At which thickness of a film with (10-10) faces does CuAuSn2 (P-3m1) have a density of states near the Fermi level of 0.469 states/eV per atom, to within 0.007 states/eV per atom? We address this with PBE calculations in GPAW. Runs were possible only at the settings 3.7, 7.5, 11.2 and 14.9 Å.

At 3.7 Å, the calculation yields 0.568 states/eV per atom. Since the first setting lies at one end of the range, a result that is too high leaves only one side open. The search moves to 11.2 Å. This run gives 0.465 states/eV per atom. The result is within the tolerance. No further runs are needed.